The task is to find, among 8 crystals of four elements, a crystal whose effective electron mass is 0.60 mₑ. A deviation of 0.03 mₑ is allowed. The calculations use LDA in FLEUR MaX-R8.1, one crystal after another. The structures used here come from an earlier relaxation with r2SCAN+D3(BJ). Each candidate's minimum direct gap is known from earlier calculations and is shown in the table.

```
candidate   structure  minimum direct gap (eV)
La2SeCl2F2       R-3m                      2.5
Cs2CaH2Cl2     P4/mmm                      3.6
Rb2CaH2Cl2     P4/mmm                      3.4
Sb2TeSeS          R3m                      0.7
WMoSe2S2        P-6m2                      0.6
Na2CaH2Cl2     P4/mmm                      2.3
GaInSeS        P6_3mc                      0.7
BiSbTeSe2         R3m                      0.5
```

What do earlier results tell us? For crystals of four elements, the effective electron mass is mostly larger when the minimum direct gap is larger. We pick candidates with this in mind.

For Cs2CaH2Cl2, the first candidate, we get 1.10 mₑ.

The value is above the target. The next candidate should have a smaller minimum direct gap. We take Na2CaH2Cl2, whose minimum direct gap is 2.3 eV. The result is 0.59 mₑ.

This crystal is the one we were looking for.